Which biaxial strain in the (10-10) plane brings the density of BiFeO3 (R3c) to 8.661 g/cm³, within 0.020 g/cm³? The answer is sought with PBEsol in the unnamed code. Calculations are available only at the following settings: -2, -1, 0, +1 and +2 %.

A first calculation at 0 % yields 8.579 g/cm³. So far the result is too low. It is known that stretching a crystal usually lowers its density. The search therefore continues with -1 % and obtains 8.662 g/cm³. That falls within the tolerance, which ends the search. It took two runs in total. Between the runs, an interpolation places 8.661 g/cm³ at about -0.99 %.